## Searching crystals of four elements for a target longitudinal speed of sound

The question is which of 11 crystals of four elements has a longitudinal speed of sound of 3.0 km/s, to within 0.2 km/s. We answer it with PET-MAD-S 1.6 calculations in UPET 0.3.1, one candidate at a time. Earlier calculations provide the mean nearest-neighbour distance for every candidate, as the following table shows.

```
candidate           mean nearest-neighbour distance (Å)
K2ZnCdSb2 (P-6m2)                                  3.05
Zn3Be2SeS4 (I-4m2)                                 2.25
Ti2NbCN2 (Imm2)                                    2.13
Sc2AlIn3N6 (Fmmm)                                  2.19
Al2InAs2P (I-4m2)                                  2.46
SrLaAuSi3 (Amm2)                                   2.67
LiGaPdH6 (P-31c)                                   1.78
In4SbP2N (Cm)                                      2.40
Si2Sn2Se7S (P1)                                    2.29
CsSrBrCl2 (P4mm)                                   3.05
HfTa2NbN4 (Cmmm)                                   2.21
```

For crystals of four elements, earlier results link a larger mean nearest-neighbour distance to a lower longitudinal speed of sound in most cases, which directs the search.

1. The search begins with Ti2NbCN2, which yields 8.6 km/s.
2. To bring the value down, we select CsSrBrCl2, whose mean nearest-neighbour distance of 3.05 Å is larger, and obtain 3.0 km/s.

This crystal meets the requirement, and no further candidates need checking.